# Screening crystals that contain indium for a chosen band gap

Which of 15 crystals that contain indium has a band gap of 0.82 eV, within 0.09 eV? The band gap is calculated with LDA in GPAW, one candidate at a time. All structures had first been relaxed, using PBEsol.

The candidates and their known mean atomic mass are as follows:

| candidate | mean atomic mass (u) |
|---|---|
| Al2InBSb2P2 (Pmm2) | 60.6 |
| In2CoNi2 (P3m1) | 81.2 |
| Ga3InSb2N6 (P3m1) | 54.3 |
| Y2ScInN4 (C2/m) | 49.2 |
| InAu6Sb (Pmm2) | 177.3 |
| Sc3AlIn2N6 (Pmm2) | 39.6 |
| Al2InBP4 (Pmm2) | 37.9 |
| NbInO4 (Cmmm) | 45.3 |
| ScInO3 (R3m) | 41.6 |
| GaInHgSe4 (Aem2) | 100.1 |
| InAuSeS (P4mm) | 105.7 |
| Ga4In4TeSe6S (Amm2) | 85.7 |
| NbInSiGeO8 (I-4m2) | 36.4 |
| Al3In3As5P (Cm) | 69.2 |
| GaInNiTe4 (I-4) | 107.7 |

For crystals that contain indium, earlier results link a higher mean atomic mass to lower values of band gap in most cases, which guides the choice of candidate.

First comes Ga3InSb2N6, which gives 0.00 eV.

That is too low, so a crystal with a lower mean atomic mass comes next: NbInSiGeO8, with 36.4 u. It gives 2.89 eV.

A linear estimate from the last two results points to a mean atomic mass of about 49.2 u. The nearest remaining candidate is Y2ScInN4, at 49.2 u, which gives 0.88 eV.

This crystal is the one looked for, found after three runs.